This search looks through 14 crystals that contain germanium for a minimum direct gap of 2.2 eV, within 0.1 eV. I ran r2SCAN calculations in GPAW for one candidate after another. All structures used here had first been relaxed with rev-vdW-DF2. Known mean atomic mass of the candidates:

```
candidate     structure  mean atomic mass (u)
Ge2SeS           P2_1/m                  64.1
GeSe                R3m                  75.8
MgGe3O4            Amm2                  38.3
GeS                Cmcm                  52.3
GeBi2Sb2Te7       P-3m1                 135.6
GeF2         P2_12_12_1                  36.9
Ge2BiSbS5          P3m1                  70.7
GeS                Pnma                  52.3
GeSnO2             P4mm                  55.8
GeF2             rutile                  36.9
Ge3SnTe2Se2          Pm                  93.7
Sc2Ge2S5          P-3m1                  43.9
Ge2BiSb3Te8          Pm                 124.3
GeSnSeS              Pm                  75.6
```

Among crystals that contain germanium, earlier results indicate that a higher mean atomic mass usually comes with a smaller minimum direct gap. This tells me which candidate to try. I started with GeS (Cmcm) and obtained 1.1 eV. The result is below the target. Next came GeF2 (P2_12_12_1), with a lower mean atomic mass of 36.9 u, which gave 4.8 eV. A straight line through the last two results puts the target at a mean atomic mass of about 47.7 u. Of the remaining candidates, Sc2Ge2S5 comes nearest (43.9 u), and it gave 1.1 eV. From a straight line through the last two results, the target lies at a mean atomic mass of about 41.8 u. The run for MgGe3O4, the nearest remaining candidate at 38.3 u, gave 2.2 eV. This crystal is the one I was looking for.